Search over biaxial strain in the (001) plane for a target strain normal to the plane of ZnSe (zinc blende)

It is to be determined at which biaxial strain in the (001) plane the strain normal to the plane of ZnSe (zinc blende) is 1.169 %, with a tolerance of 0.200 %. PBEsol calculations in VASP are used for this. For this question, results can be obtained at -2, -1, +1 and +2 % only.

A first run was made at +1 %, giving -1.202 %. The value obtained so far is too low. Since a crystal that is stretched in a plane usually gets thinner across it, the next run is made with -2 %, which gives 2.382 %. A linear estimate from the last two runs places the target near -1.0 %. The closest available setting is -1 %, where 1.199 % was obtained. The tolerance is met, so the search is ended here.